Which of 14 crystals that contain sulfur has a density of 5.84 g/cm³, within 0.20 g/cm³? This is answered by calculating the density of one candidate at a time, with PBE+D3(BJ) in GPAW 26.7.0.

The search uses the mean atomic mass of each candidate, already known and given in this table.

```
candidate,mean atomic mass (u)
Te2S (C2),95.75
W2Se3S (Pmn2_1),106.11
TiTeS (P-3m1),69.18
HfTiSe2S2 (Cm),74.74
NbPtSe2S2 (P2/m),85.01
SiSnSe3S (P3m1),69.29
AlPTe2S2 (C2),62.88
Bi2Sb2Te3S3 (R3m),114.05
In4Se3S (P3m1),91.03
Re4Se3S5 (P3m1),95.17
TiMoS4 (Cm),45.34
InSbTe2S (R3m),104.77
Pt2TeSeS2 (Cm),110.14
Si2Se3S (P1),54.19
```

For crystals that contain sulfur, the mean atomic mass and the density have mostly risen together in earlier results. Those with a higher mean atomic mass tend to have a higher density, and this guides the choice.

1. For the first candidate, TiMoS4, the calculation gives 4.35 g/cm³.
2. That is below the target. The next candidate therefore has a higher mean atomic mass: AlPTe2S2, at 62.88 u, which gives 3.69 g/cm³.
3. With AlPTe2S2, the result went the wrong way. This shows that the mean atomic mass is not the only factor, and the search continues from here. To bring the result up, the search picks a crystal with a higher mean atomic mass: In4Se3S (91.03 u). It gives 5.35 g/cm³.
4. Drawing a straight line through the last two points gives a mean atomic mass of roughly 99.34 u for the target, and the nearest remaining candidate, Te2S (95.75 u), yields 5.83 g/cm³.

It matches the target of 5.84 g/cm³, so the search ends here.